Density of Os (hcp) as a function of pressure

Search for the pressure that brings the density of Os (hcp) to 23.02 g/cm³, within 0.02 g/cm³. The values are calculated with PBEsol in SIESTA. Runs can be made only at 0, 1.5, 3 and 6 GPa. Settings in between cannot be run.

Start at 3 GPa. Result: 22.86 g/cm³.
Because pressure raises the density and the current value is too low, the next setting to try is 6 GPa. This yields 23.01 g/cm³.
The target was 23.02 g/cm³. This result is within the tolerance, so the search ends.